### Pressure as a handle on the lattice parameter c of TiGeO3 (Amm2)

I looked for the pressure that brings the lattice parameter c of TiGeO3 (Amm2) to 5.69 Å, within 0.02 Å, using MACE-MPA-0 in MACE 0.3.16. We can only run at 0, 4, 8 and 16 GPa, which means the closest match among those is the best we can report.

Starting at 4 GPa, the result is 5.76 Å.

The value so far is too high. Since pressure usually shortens the lattice parameters, the next setting to try is 8 GPa, which gave 5.65 Å.

The target of 5.69 Å falls between the results for 4 GPa and 8 GPa, two neighbouring settings, yet neither one is close enough. 8 GPa comes nearest at 5.65 Å. Interpolating linearly between them puts the target at roughly 6.5 GPa.